Which of these 15 crystals of three elements has a Debye temperature of 488 K, within 10 K? We calculate the Debye temperature with MACE-MPA-0 in MACE, one candidate at a time.

From earlier calculations we already know the volume per atom of every candidate. These values are collected in the following table.

| candidate | structure | volume per atom (Å³) |
|---|---|---|
| AlIn3O6 | R32 | 11.987 |
| Hf3Nb5N8 | Fmm2 | 11.059 |
| ZnCdO2 | P-4m2 | 14.520 |
| LaGaGe | P-6m2 | 23.452 |
| Al3SbAs2 | Cmcm | 20.015 |
| MnFe2Co | R-3m | 11.158 |
| Ta6WB7 | C2/m | 11.973 |
| Al2Pd9Ge | P4/mmm | 15.132 |
| NiCuRu | Imm2 | 12.343 |
| Si4GeSn | P3m1 | 23.227 |
| Ba3GaO5 | I4/mcm | 18.119 |
| NbRuMo | P3m1 | 15.985 |
| MgPbSe2 | R-3m | 25.467 |
| PdSnSe | P2_13 | 21.869 |
| Co2Ni3O5 | R-3m | 9.852 |

For crystals of three elements, earlier results give a useful rule: the volume per atom and the Debye temperature mostly move in opposite directions, so a larger volume per atom points to a lower Debye temperature. We let this guide the search. The search starts at Ta6WB7, and the Debye temperature we obtain is 573 K. Too high. We therefore choose Al2Pd9Ge, with a larger volume per atom of 15.132 Å³, and obtain 323 K. A linear estimate from the last two results points to a volume per atom near 13.047 Å³. The closest remaining candidate is NiCuRu (12.343 Å³), which gives 400 K. The result is below the target, so the next candidate should have a smaller volume per atom. We take AlIn3O6, whose volume per atom is 11.987 Å³, and get 490 K. This crystal meets the target of 488 K within the tolerance, so it is the one we were looking for. The search took four runs.